The mean nearest-neighbour distance of Ti5TaAl2C4 (P3m1) is to reach 2.2318 Å, within 0.0020 Å, by a suitable choice of biaxial strain in the (0001) plane. Calculations with r2SCAN in VASP find it. The available settings are limited to -1.2, 0, +1.2 and +2.4 %.

At 0 %, the first run gives 2.2406 Å.

So far the result is too high, and stretching a crystal usually moves its atoms apart. This points to -1.2 %, which gives 2.2308 Å.

This lies within the tolerance, so the search ends after two runs.